The task was to determine the biaxial strain in its plane that brings the mean nearest-neighbour distance of TiSe2 (single layer) to 2.567 Å within 0.002 Å. I used r2SCAN in GPAW for this. As it stands, we can compute results at -3, -1.5, 0, +1.5 and +3 % and at no other settings.

The calculation at 0 %, the first of the series, gave 2.556 Å. With the result too low, I relied on the fact that stretching a crystal usually moves its atoms apart. That points towards +3 %, which gave 2.580 Å. A linear estimate from the last two runs places the target at about +1.4 %. I ran the nearest available setting, +1.5 %, and obtained 2.568 Å. As this is within the tolerance, no further runs were needed. The search took three runs in total.